This section searches for the share of Na replaced by Li that brings the lattice parameter c of NaRhO2 (R-3m) to 15.30 Å, within 0.07 Å. All runs use PET-OMAD-S in UPET. For this question, the available settings are 0, 33.3, 66.7 and 100 %, and we cannot compute any values in between.

We start at 33.3 % and obtain 14.90 Å.

The value lies below the target. Since a single run does not tell us the direction, we try 0 % next and obtain 15.29 Å.

The search stops here, with two runs in total, because this value matches 15.30 Å closely enough.